This part of the data set asks at which pressure the mean nearest-neighbour distance of MgZnPI (P3m1) reaches 2.45 Å, within 0.01 Å. The answer comes from calculations with PBE in GPAW. Within this data set, results can only be looked up at 0, 2, 4 and 8 GPa.

The search starts at 4 GPa, where the result is 2.42 Å. So far the value is too low. It is known that pressure usually brings the atoms closer together. This points to 2 GPa as the next setting, and the run there gives 2.45 Å. Since this falls within the tolerance, the search is complete.